### Screening crystals that contain cobalt for a chosen mean nearest-neighbour distance

Which of these 9 crystals that contain cobalt has a mean nearest-neighbour distance of 2.457 Å, within 0.006 Å? We calculate the mean nearest-neighbour distance one candidate at a time with EAM in LAMMPS.

We already have the mean atomic mass of each candidate, shown below.

| candidate | structure | mean atomic mass (u) |
|---|---|---|
| FeCo3 | Pmm2 | 58.16 |
| Fe4Co3Ni | Im-3m | 57.36 |
| CoCu2Ag | P3m1 | 73.47 |
| Co2Ag | I4/mmm | 75.25 |
| Fe5Co2 | C2/m | 56.73 |
| Fe6CoPt | Amm2 | 73.64 |
| CoNiPdPt | P2/m | 104.78 |
| FeCo | Cmme | 57.39 |
| CoNiPdPt | Pmmm | 104.78 |

We can use what is known for crystals that contain cobalt. In earlier results, those with a higher mean atomic mass mostly had a larger mean nearest-neighbour distance, so that is how we pick.

The first calculation, for CoNiPdPt (P2/m), gives a mean nearest-neighbour distance of 2.612 Å. That is too high, so the next pick has a lower mean atomic mass: FeCo3, at 58.16 u. It gives 2.504 Å. Above the target, so a lower mean atomic mass is next: Fe5Co2 with 56.73 u. Result: 2.461 Å. So this crystal is the one we were looking for.